Data on Nb3V3S8 (Pm): biaxial strain in the (100) plane and the resulting volume per atom

The question is which biaxial strain in the (100) plane gives Nb3V3S8 (Pm) a volume per atom of 18.523 Å³, within 0.040 Å³. It is answered by calculations with MACE-MPA-0, carried out in MACE. Calculations are available only at the following settings: -1.2, 0, +1.2 and +2.4 %.

Starting at +2.4 %, the result is 18.826 Å³. It is known that stretching a crystal usually gives it more volume. With the current value too high, the next run therefore uses 0 % and returns 18.273 Å³. Drawing a straight line through the last two results gives about +1.1 % for the target. The run is made at +1.2 %, the nearest available setting, and yields 18.549 Å³. This value is acceptable, being within the tolerance, and the search concludes with three runs in all.